The goal is to find the biaxial strain in its plane that brings the mean nearest-neighbour distance of WSeS (single layer) to 2.437 Å, with a tolerance of 0.001 Å. Each run is a PBEsol calculation in VASP. Keep in mind that runs exist for -1, 0, +1 and +2 % only.

Our first run is at +1 %. The result is 2.450 Å. The current value is too high. We know that stretching a crystal usually moves its atoms apart. That points to 0 % as the next setting, and it gives 2.443 Å. Fitting a straight line through the last two runs gives about -0.9 % for the target. The next run is therefore at -1 %, the nearest available setting, and gives 2.437 Å. This is within the tolerance, so the search ends here.